This entry records a search over strain along [001] under uniaxial stress for GaAs (zinc blende). The target is a volume per atom of 23.418 Å³, within 0.010 Å³, and each run is a PBE calculation in Quantum ESPRESSO 7.5. The available runs cover -3, -2, -1 and 0 % and nothing in between.

Starting at -2 %, I obtain 23.506 Å³. At this point the value was too high, and it is known that stretching a crystal usually gives it more volume. Following that, I tried -3 %, which gave 23.420 Å³. That is close enough, so no further runs were needed.